We searched for the pressure that brought the lattice parameter b of KScHf2O6 (Amm2) to 5.601 Å, within 0.007 Å, using PBE calculations in VASP 6.6.1. The available settings were 0, 5, 10 and 15 GPa, and no runs were made at other values.

The first run, at 0 GPa, gave 5.704 Å. The result was too high, and it is known that pressure usually shortens the lattice parameters. The search therefore moved to 10 GPa, which gave 5.599 Å. That result was close enough to 5.601 Å, so the search stopped after two runs.